Task: find the biaxial strain in the (001) plane at which Ni3IrSi2Ge2 (Pm) has a mean nearest-neighbour distance of 2.3603 Å, within 0.0009 Å. The runs use MACE-MPA-0 in MACE. The choice of setting is limited to 0, +1, +2 and +3 %.

The first run is at 0 %. It gives 2.3422 Å.

The value so far is too low. We know that stretching a crystal usually moves its atoms apart. So the next setting is +1 %. It gives 2.3484 Å.

From the last two runs, a straight line puts the target at about +2.9 %. The nearest setting is +3 %. There we get 2.3599 Å.

The value lies within the tolerance, so we stop.

The runs are collected in the following table, in the order they were made.

| strain (%) | mean nearest-neighbour distance (Å) |
|---|---|
| 0 | 2.3422 |
| 1 | 2.3484 |
| 3 | 2.3599 |